At which pressure does the density of LiPtRhBi (F-43m) reach 13.625 g/cm³, within 0.040 g/cm³? This is answered by calculations with PBEsol in Quantum ESPRESSO. The setting can take only the values 0, 3, 6 and 9 GPa, and each run uses one of these.

The first run, at 0 GPa, gives 13.077 g/cm³. So far the value is too low. It is known that pressure raises the density. The search therefore moves to 3 GPa, with the result 13.367 g/cm³.

A straight line through the last two runs reaches the target at about 5.7 GPa. The nearest available setting is 6 GPa, which gives 13.641 g/cm³. This is within the tolerance, so the search ends.